Among 9 crystals of space group P3m1, one is wanted with a longitudinal speed of sound of 5.828 km/s, give or take 0.100 km/s. The longitudinal speed of sound comes from PET-MAD-S 1.6 calculations in UPET, run for one candidate at a time.

Earlier calculations already give the mean nearest-neighbour distance for every candidate, as listed here.

| candidate | mean nearest-neighbour distance (Å) |
|---|---|
| VWSi2C4 | 1.91 |
| Ga2InAsN2 | 2.10 |
| Mg3Zn3Se2S4 | 2.40 |
| NbWSiC | 2.31 |
| TaAlCN | 1.99 |
| TaNb2CN2 | 2.23 |
| Ga2In2SbAsP2 | 2.50 |
| CdHg2Se3 | 2.67 |
| WMoSiC | 2.29 |

As a guide, earlier results show that crystals of space group P3m1 with a larger mean nearest-neighbour distance mostly have a lower longitudinal speed of sound.

The first crystal calculated is TaNb2CN2. Its longitudinal speed of sound is 7.090 km/s. That is too high, so the next candidate has a larger mean nearest-neighbour distance: Mg3Zn3Se2S4, with 2.40 Å. It gives 5.194 km/s. A linear estimate based on the last two results gives a mean nearest-neighbour distance of about 2.34 Å. Since NbWSiC is nearest among those left, at 2.31 Å, it is calculated next and gives 6.535 km/s. Here the search comes to an end. Going by the rule that guided it and the results in hand, the crystal being sought would have a mean nearest-neighbour distance between 2.31 Å and 2.40 Å. None of the candidates still untried falls there. For reference, the closest result was 5.194 km/s, obtained for Mg3Zn3Se2S4.